The mean nearest-neighbour distance of SiGe4SnN8 (R3m) depends on the biaxial strain in the (0001) plane, and PBEsol runs in VASP 6.6.1 are used to find where it reaches 1.907 Å, within 0.001 Å. The set of permitted settings is limited to -1, -0.5, 0, +0.5 and +1 %.

At 0 %, the first run yields 1.901 Å.

The result is too low, and because stretching a crystal usually moves its atoms apart, the search moves to +1 %. This run gives 1.912 Å.

The last two runs define a straight line that meets the target at about +0.55 %. The nearest possible setting, +0.5 %, yields 1.907 Å.

That lies within the tolerance, which ends the search.

Each run mentioned so far is listed below, ordered by the time it was made.

```
strain (%),mean nearest-neighbour distance (Å)
0,1.901
1,1.912
0.5,1.907
```